Biaxial strain in the (001) plane and the band gap of In2O3 (Pbcn)

This section determines the biaxial strain in the (001) plane at which In2O3 (Pbcn) has a band gap of 0.629 eV, within 0.006 eV, using PBE in VASP. Runs are restricted to 0, +0.5, +1 and +1.5 %, and no intermediate settings can be computed.

A first run at 0 % results in 0.741 eV. Because the opening run already used the outermost setting and came out too high, the search could move in one direction only. The next run used +1 %, with the result 0.679 eV. From a linear estimate through the last two runs, the target lies at about +1.81 %. The closest setting, +1.5 %, gives 0.627 eV. This lies within the tolerance, and the search ends here.